Screening nitrogen vacancies in crystals that contain nitrogen for a target defect formation energy

To find a crystal among 11 nitrogen vacancies in crystals that contain nitrogen whose defect formation energy equals 0.5 eV within 0.1 eV, we calculated the defect formation energy candidate by candidate using PET-OMAD-S in UPET 0.3.1. The candidates and their maximum shift of a host atom, taken from earlier calculations, are summarised in the following table.

\begin{tabular}{lrrr}
\hline
candidate & crystal structure & defect & max. shift of a host atom (Å) \\
\hline
TiNbCN & P-6m2 & N vacancy (next to 1 Nb and 4 Ti), cell of 35 atoms & 0.114 \\
Ti4CN & Cmmm & N vacancy, cell of 23 atoms & 0.050 \\
Hf3TiC2N2 & P4mm & N vacancy (next to 2 Hf and 4 Ti), cell of 31 atoms & 0.150 \\
AlInSbN & P3m1 & N vacancy, cell of 35 atoms & 0.771 \\
Y2Sc3AlN6 & Cm & N vacancy (next to 1 Al), cell of 35 atoms & 0.099 \\
HfTi3C2N2 & Pmmm & N vacancy (next to 2 Hf and 4 Ti), cell of 31 atoms & 0.095 \\
Ga2AsN & R3m & N vacancy, cell of 27 atoms & 1.734 \\
ZrHfTiN3 & Imm2 & N vacancy (site 3 of 3), cell of 29 atoms & 0.085 \\
Zr2Hf3N5 & C2/m & N vacancy (next to 5 Hf and 1 Zr), cell of 29 atoms & 0.034 \\
Sc2AlGaN4 & R3m & N vacancy (next to 6 Sc), cell of 31 atoms & 0.052 \\
ZrHfCN & R3m & N vacancy, cell of 27 atoms & 0.064 \\
\hline
\end{tabular}

Among nitrogen vacancies in crystals that contain nitrogen, earlier results indicate that a larger maximum shift of a host atom is mostly accompanied by a lower defect formation energy. This relation was used to select the next candidate. The initial calculation, for the N vacancy in TiNbCN, gives 3.5 eV. As the value lies above the target, the search continued with the N vacancy in AlInSbN, which has a larger maximum shift of a host atom of 0.771 Å and gives 0.7 eV. This is above the target, so we turned to a crystal with a larger maximum shift of a host atom, namely the N vacancy in Ga2AsN (1.734 Å), which gives 0.5 eV. The crystal thus meets the target of 0.5 eV within the tolerance and is the one the search was aimed at.